The pressure is sought at which MgGeO3 (R-3) has a lattice parameter c of 13.858 Å, within 0.020 Å, using calculations with rigid-ion Morse in LAMMPS 22 Jul 2025. Calculations are available only at 0, 4, 8 and 12 GPa.

Starting at 0 GPa, the result is 13.982 Å. The value so far is too high. Since pressure usually shortens the lattice parameters, the next setting is 4 GPa, which gives 13.856 Å. This lies within the tolerance, and the search ends after two runs. Interpolation between the runs puts exactly 13.858 Å at about 3.94 GPa.